## Tuning the lattice parameter a of Si (diamond) by share of Si replaced by Sn

This search concerns Si (diamond): which share of Si replaced by Sn gives a lattice parameter a of 6.07 Å, within 0.06 Å? Each run is a PET-MAD-S 1.6 calculation in UPET. Only the settings 0, 37.5, 50, 75 and 100 % are available, so the search is limited to these values.

Run one is at 0 %. It gives 5.44 Å. The value from the first run, made at the extreme setting, is too low. With only one direction left, we take 50 % next. The result is 6.03 Å. That is within the tolerance, and the search ends after two runs.